Searching crystals of space group I-42m that contain tellurium for a chosen minimum optical phonon frequency

This page tracks a search among 8 crystals of space group I-42m that contain tellurium. The goal is a minimum optical phonon frequency of 27 cm⁻¹, give or take 1 cm⁻¹. Candidates are calculated one by one with MACE-MPA-0 in MACE. We already have bulk moduli for all candidates from earlier calculations. They are listed below.

```json
[
  {"candidate": "Ca2AlAgTe4", "bulk modulus (GPa)": 32},
  {"candidate": "Mg2GaCuTe4", "bulk modulus (GPa)": 41},
  {"candidate": "Cu3PTe4", "bulk modulus (GPa)": 48},
  {"candidate": "Ca2GaAgTe4", "bulk modulus (GPa)": 30},
  {"candidate": "Mn2InCuTe4", "bulk modulus (GPa)": 40},
  {"candidate": "AlNi2AgTe4", "bulk modulus (GPa)": 56},
  {"candidate": "Zn2AlAgTe4", "bulk modulus (GPa)": 41},
  {"candidate": "GaAgHg2Te4", "bulk modulus (GPa)": 35}
]
```

We pick candidates using earlier results for crystals of space group I-42m that contain tellurium. In that group, bulk moduli and minimum optical phonon frequencies mostly rise together. The search begins with Cu3PTe4, which gives 55 cm⁻¹. The result is above the target. The next candidate should have a lower bulk modulus. We take Ca2AlAgTe4, whose bulk modulus is 32 GPa, and get 17 cm⁻¹. Drawing a straight line through the last two results gives a bulk modulus of about 36 GPa. We pick GaAgHg2Te4, whose bulk modulus of 35 GPa is closest. It gives 27 cm⁻¹. This crystal meets the target of 27 cm⁻¹ within the tolerance. We stop here, after three runs.